At which biaxial strain in the (0001) plane does the effective hole mass of Li2TaNbO6 (R-3) come to 1.656 mₑ, within 0.005 mₑ? Calculations with PBEsol in SIESTA are used to answer this. The available settings are limited to -0.8, 0, +0.8 and +1.6 %.

The initial run is at 0 %. It gives 1.683 mₑ. The result lies above the target. With only one run the trend is unknown, so +1.6 % is tried next and gives 1.753 mₑ.

A linear estimate based on the last two runs gives roughly -0.62 %. The next run uses -0.8 %, nearest to that, and yields 1.654 mₑ. This is within the tolerance, and the search ends here.